A survey of crystals that contain phosphorus for a target band gap

Among 11 crystals that contain phosphorus, we seek one whose band gap is 0.67 eV within 0.07 eV, calculating candidates one by one with SCAN in GPAW. The crystal structures had previously been relaxed with PBEsol. The following table lists the known mean atomic mass of all candidates.

| candidate | structure | mean atomic mass (u) |
|---|---|---|
| GaIn2As2P | Cm | 80.0 |
| AlGa2In3P6 | P3m1 | 58.1 |
| AlIn4SbAs2P2 | C2 | 82.0 |
| Ga3As2P | P3m1 | 65.0 |
| BP | zinc blende | 20.9 |
| Ga4SbP3 | P-43m | 61.7 |
| Cu3BiP | Pmm2 | 86.1 |
| SrLi4P2 | R-3m | 25.3 |
| AlInP2 | P-4m2 | 50.9 |
| AlGaPN | P3m1 | 35.4 |
| Ga3AsP2 | Imm2 | 57.7 |

Among crystals that contain phosphorus, a higher mean atomic mass has generally gone together with a smaller band gap in earlier results. The search makes use of this.

We begin with Ga3AsP2, which gives 1.71 eV. The value lies above the target, and AlIn4SbAs2P2, whose mean atomic mass of 82.0 u is higher, is tried next. The result is 0.68 eV. The target of 0.67 eV is matched to within the tolerance, and the search among the crystals stops here.